At which pressure does the mean nearest-neighbour distance of WMoO6 (I4/mmm) come to 1.8652 Å, within 0.0006 Å? Calculations with LDA in SIESTA are used to answer this. The available settings were limited to 0, 2.5, 5 and 7.5 GPa.

The search begins at 0 GPa, with a result of 1.8738 Å.

With the value too high, the choice of the next setting follows from the fact that pressure usually brings the atoms closer together. It is 5 GPa, with a result of 1.8656 Å.

This is within the tolerance, and the search ends after two runs.